Using PBE+D3(BJ) in CP2K, we calculate the band gap of one candidate at a time, looking among 13 crystals of space group Cm for one that gives 0.637 eV within 0.080 eV. The structures used here were relaxed beforehand with PBE, another method. Before starting, it helps to list what we already know: the mean atomic mass of every candidate.

```json
[
  {"candidate": "Al3Ga2Sb5", "mean atomic mass (u)": 83},
  {"candidate": "Al8GaInSb10", "mean atomic mass (u)": 81},
  {"candidate": "Ga5AsN4", "mean atomic mass (u)": 48},
  {"candidate": "AlGaSbAs", "mean atomic mass (u)": 73},
  {"candidate": "AlGa5N6", "mean atomic mass (u)": 38},
  {"candidate": "LuGa3O6", "mean atomic mass (u)": 48},
  {"candidate": "Ga2In3As5", "mean atomic mass (u)": 86},
  {"candidate": "AlGaO3", "mean atomic mass (u)": 29},
  {"candidate": "Zn2Ga2CdGeO8", "mean atomic mass (u)": 42},
  {"candidate": "Ga3InO6", "mean atomic mass (u)": 42},
  {"candidate": "MgZn2Cd3O6", "mean atomic mass (u)": 49},
  {"candidate": "Ga5AsP2N2", "mean atomic mass (u)": 51},
  {"candidate": "Al2GaInN4", "mean atomic mass (u)": 37}
]
```

For crystals of space group Cm, earlier results suggest that a higher mean atomic mass usually goes with a smaller band gap. This helps us decide which candidate to try.

1. Starting with AlGaO3, we get a band gap of 2.946 eV.
2. We are above the target, so we go to AlGaSbAs, whose mean atomic mass of 73 u is higher. This gives 0.317 eV.
3. Since the value falls short, we look for a lower mean atomic mass. Ga5AsP2N2 has 51 u, and its result is 0.000 eV.
4. With Ga5AsP2N2, the search moved away from the target despite the rule of thumb. The mean atomic mass does not decide everything, and we continue. We are below the target, so we go to AlGa5N6, whose mean atomic mass of 38 u is lower. This gives 2.053 eV.
5. Too high. The next candidate should have a higher mean atomic mass, so we take MgZn2Cd3O6, at 49 u, and get 0.371 eV.
6. To bring the value up toward the target, we try Zn2Ga2CdGeO8, with a lower mean atomic mass of 42 u. The result is 0.626 eV.

This crystal matches the target closely enough, and the search is complete.